**Finding the biaxial strain in the (0001) plane that gives WN (WC type) the wanted mean nearest-neighbour distance**

We looked for the biaxial strain in the (0001) plane at which the mean nearest-neighbour distance of WN (WC type) comes to 2.172 Å, give or take 0.002 Å. All runs were done with PET-MAD-S 1.6 in UPET. The available runs cover -3, -1.5, 0, +1.5 and +3 %, and nothing in between or beyond.

At 0 %, the first result is 2.187 Å. So far the result is too high. We know that stretching a crystal usually moves its atoms apart, so the search moves to -1.5 %. That run gives 2.180 Å. Drawing a straight line through the last two results puts the target near -3.2 %. The nearest setting we can use is -3 %, with a result of 2.172 Å. It is within the tolerance, so the search is done after three runs.